Using VASP with PBEsol, we calculate the maximum gap near the Fermi level of 12 point defects in crystals that contain aluminium one at a time until one comes within 0.20 eV of 1.17 eV.

From earlier calculations, we have the following values of distance to the site's neighbours for the candidates.

```
candidate,crystal structure,defect,mean distance to neighbours (Å)
ScAl3O6,R3,"Ca-doped, cell of 40 atoms",2.2694
ScTa2AlO8,Imm2,"W-doped, cell of 36 atoms",1.9848
Al6P5N,P31m,"C-doped, cell of 36 atoms",1.9824
Al6AsP5,Cm,"Ge-doped, cell of 36 atoms",2.4411
AlAgS2,P3m1,"Zn-doped, cell of 36 atoms",2.4020
Al2Ga3InP6,Pmm2,"Cd-doped, cell of 24 atoms",2.5076
AlInAs2,R3m,"Zn-doped, cell of 32 atoms",2.4723
Al5Sb2As2P,Cm,"Te-doped, cell of 30 atoms",2.7187
AlN,wurtzite,"Zn-doped, cell of 48 atoms",2.0051
Sc2AlGaO6,R3,"Zr-doped, cell of 40 atoms",2.1259
LiAlO2,R-3m,"Si-doped, −0.75% biaxial strain in the (0001) plane, cell of 28 atoms",1.9466
ScAl2InN4,R3m,"Ge-doped, cell of 32 atoms",2.1873
```

The choice is guided by earlier results for point defects in crystals that contain aluminium: those whose distance to the site's neighbours is larger mostly have a maximum gap near the Fermi level that is smaller. The search opens with W-doped ScTa2AlO8, and its maximum gap near the Fermi level is 1.94 eV. The last result is too high, which points to a crystal with a larger distance to the site's neighbours. For Zn-doped AlN, with 2.0051 Å, we get 3.74 eV. This moves away from the target despite the rule of thumb, a reminder that the distance to the site's neighbours is only a rough guide. We continue with Zn-doped AlN set aside. With the result above the target, we try Zn-doped AlAgS2, whose distance to the site's neighbours of 2.4020 Å is larger. Its result is 1.68 eV. From a linear estimate based on the last two results, the target lies at a distance to the site's neighbours of about 2.5003 Å. Among those left, Cd-doped Al2Ga3InP6 is nearest (2.5076 Å) and gives 1.11 eV. So this crystal is the one sought, found in four runs.